### Looking among films with (101) faces for one with the wanted ionisation energy

Which of these 11 films with (101) faces has an ionisation energy of 6.22 eV, within 0.10 eV? To find out, I calculate the ionisation energy for one candidate at a time with PBE in CP2K. The relaxation of the structures was done separately, with PBEsol, before these calculations.

For reference, these are the band gaps of the candidates, known from earlier calculations:

| candidate | crystal structure | film | band gap (eV) |
|---|---|---|---|
| BaZn2As2(101) | – | 8 Å, As at the surface | 0.6 |
| InTe(101) | I4/mcm | 8.1 Å | 0.2 |
| ZrO2(101) | – | 15 Å, O at the surface | 3.7 |
| Li3Mg4CuN4(101) | – | 12 Å, Cu at the surface | 1.3 |
| Zr5Se2O8(101) | – | 15 Å, Se at the surface | 1.3 |
| LiMgN(101) | – | 12 Å, Li at the surface | 1.3 |
| ZnGa2S3O(101) | – | 9 Å, O at the surface | 2.3 |
| ZnGa2S4(101) | – | 9 Å, S at the surface | 2.1 |
| ZnGa2TeS3(101) | – | 9 Å, Te at the surface | 1.5 |
| Zr5S2O8(101) | – | 15 Å, S at the surface | 2.2 |
| BaZn2AsP(101) | – | 8 Å, P at the surface | 0.7 |

Earlier results for films with (101) faces show that those with a larger band gap mostly have a higher ionisation energy, so I used that to guide the choice. I started with Li3Mg4CuN4(101), which gave 3.49 eV. That is too low, so the next candidate has a larger band gap: ZrO2(101), with 3.7 eV. It gave 6.90 eV. The result lies above the target. The next candidate was ZnGa2S3O(101), with a smaller band gap of 2.3 eV, and it gave 6.48 eV. The value is too high, so the next choice was ZnGa2S4(101), whose band gap is smaller at 2.1 eV. It came out at 6.26 eV. That matches the target of 6.22 eV within the tolerance, so this is the crystal I was looking for. It took four runs to find it.